At which biaxial strain in the (0001) plane does the minimum direct gap of ZnHgSn2O6 (R3) reach 1.983 eV, within 0.010 eV? I answer this question with HSE06@PBE calculations in GPAW 26.7.0. The crystal structures used here had already been relaxed with PBE. For this question, I am limited to -1.2, 0, +1.2 and +2.4 %.

At +2.4 % the calculation gives 1.865 eV.
My first run used a setting at the end of the range, and its value came out too low. Only settings on one side remain, so I try +1.2 % next, which gives 1.980 eV.
With this I have reached 1.983 eV within the tolerance, after two runs in all.